The task is to find which of 11 crystals with the rock-salt structure has a density of 5.555 g/cm³, within 0.200 g/cm³. We shall calculate the density with rSCAN in VASP 6.6.1, taking one candidate after another.

The mean atomic mass is already known for all the candidates. It is listed below.

| candidate | mean atomic mass (u) |
|---|---|
| KH | 20.05 |
| YSe | 83.94 |
| AgCl | 71.66 |
| GeSn | 95.67 |
| SnSe | 98.84 |
| CaSe | 59.52 |
| BaO | 76.66 |
| GaN | 41.87 |
| TiO | 31.93 |
| KCl | 37.27 |
| TiC | 29.94 |

A helpful pattern from earlier results on crystals with the rock-salt structure is that a higher mean atomic mass usually comes with a higher density. We follow it when choosing.

The first candidate is GeSn. Its density comes out as 6.708 g/cm³. Since the value is too high, we look for a lower mean atomic mass. YSe has 83.94 u, and its result is 5.854 g/cm³. Using a linear estimate from the last two results, the target should lie at a mean atomic mass of about 79.83 u. The nearest candidate left is BaO, at 76.66 u, which gives 6.005 g/cm³. With BaO, we have moved away from the target despite the rule of thumb. The mean atomic mass alone does not decide the result, and we carry on searching. We are above the target, so we go to AgCl, whose mean atomic mass is lower at 71.66 u. This gives 5.621 g/cm³. This is close enough, so this crystal is our answer after four runs.